At which biaxial strain in the (110) plane does Ge (diamond) reach a volume per atom of 23.232 Å³, within 0.070 Å³? This is determined by calculations with PBE+D3(BJ) in VASP 6.6.1. No runs are provided outside the set -3, -2, -1 and 0 %.

Starting value: 23.419 Å³ at 0 %. −1 % is chosen next. The value so far is too high, and stretching a crystal usually gives it more volume. The run with −1 % gives 23.063 Å³. The target 23.232 Å³ is bracketed but not met. The results for −1 % and 0 %, two neighbouring settings, both miss the tolerance. −1 % is the closer of the two, with 23.063 Å³. A linear fit through both results meets 23.232 Å³ at about −0.5 %.